## Screening crystals of space group C2/m for a prescribed transverse speed of sound

Which of the 10 crystals of space group C2/m has a transverse speed of sound of 6.0 km/s? A result within 0.1 km/s is accepted, and the transverse speed of sound is obtained for each candidate separately from PBEsol calculations in the unnamed plane-wave code. Earlier calculations give the volume per atom of the candidates, which is tabulated below.

```
candidate,volume per atom (Å³)
Ti6C5,10.84
Al2NiRh,13.03
TiMo6,15.31
Tl2BiSbTe4,33.08
HfCu2Se3,20.06
VMoSi4,12.90
Bi8TeSe3O8,18.65
Ca2Ge3O8,11.65
Y2ScAg3O6,15.24
RuOs3P8,14.49
```

Earlier results for crystals of space group C2/m show a tendency for a larger volume per atom to go with a lower transverse speed of sound, and this tendency guides the search. A first calculation is made for Ca2Ge3O8, giving 3.6 km/s. As the result is too low, Ti6C5 is taken next, its volume per atom of 10.84 Å³ being smaller. The calculation gives 6.0 km/s. This crystal is therefore the one sought, and the search is ended.